# GaInS2 (single layer): solving for the strain along the line at right angles to a shortest lattice vector under uniaxial stress that yields a given band gap

The question here is at which strain along the line at right angles to a shortest lattice vector under uniaxial stress the band gap of GaInS2 (single layer) reaches 2.048 eV, within 0.020 eV. We answer it with PBEsol calculations in GPAW. The settings available for a run are -1.5, 0, +1.5 and +3 %, and nothing in between.

At 0 %, the first calculation comes out at 1.955 eV. Too low so far. A second run at −1.5 % will show which direction to take, and it gives 2.051 eV. This is within the tolerance of the target, so the search stops here. An interpolation between the calculated points puts exactly 2.048 eV at around −1.45 %.